For AlIn3As3N (P3m1), the volume per atom should reach 23.227 Å³, within 0.040 Å³. The task is to find the biaxial strain in the (0001) plane at which this happens. Each run is a GFN1-xTB calculation in tblite. The set of possible settings is -1.2, 0, +1.2 and +2.4 %, and no others can be run.

The first calculation is at 0 %. The result is 22.687 Å³.
So far the result is too low. Since stretching a crystal usually gives it more volume, the next setting should be +2.4 %. The run with +2.4 % gives 23.215 Å³.
This result is within the tolerance of the target. The search ends here.